The question is at which share of Cd replaced by Zn the mean nearest-neighbour distance of CdS (wurtzite) reaches 2.572 Å, within 0.010 Å. I answered it with PBE calculations in VASP. Runs are possible only at 0, 33.3, 66.7, 83.3 and 100 %.

At 33.3 %, the first run gives 2.429 Å. Since the result is too low and a single run shows no direction, I ran 83.3 % next. It gives 2.371 Å.

That moved away from the target. Going to the other side, at 0 %, gives 2.568 Å. This lies within the tolerance of the target, which ends the search.